The task is to find, among 9 crystals of space group P4/mmm, a crystal with a mean nearest-neighbour distance of 2.619 Å within 0.020 Å. We use MACE-MPA-0 in MACE 0.3.16 and treat the candidates one by one. The following table lists the mean atomic mass of each candidate, which is known beforehand.

| candidate | mean atomic mass (u) |
|---|---|
| Ba2ZrNbO6 | 55.48 |
| SrSn2PbO6 | 62.82 |
| TiW | 115.85 |
| CoMo | 77.44 |
| Ta3Ru2W | 154.80 |
| TaNbV2C4 | 52.97 |
| Cs2AlAuI6 | 125.12 |
| CoWSi2 | 74.74 |
| Ti2GaCuSe6 | 70.28 |

Earlier calculations on crystals of space group P4/mmm reveal a trend: the crystals with a higher mean atomic mass mostly show a larger mean nearest-neighbour distance as well. The search follows this trend.

For SrSn2PbO6, our first candidate, the calculation yields 2.221 Å. This result is too low, so we turn to a crystal with a higher mean atomic mass: TiW, whose mean atomic mass is 115.85 u. It gives 2.664 Å. We are above the target and move to CoMo, whose mean atomic mass of 77.44 u is lower. This gives 2.538 Å. After three runs, the search ends without a match. The results so far, together with the rule that guides the search, place the wanted crystal at a mean atomic mass between 77.44 u and 115.85 u, but none of the untried candidates falls in that range. The closest result belongs to TiW, at 2.664 Å.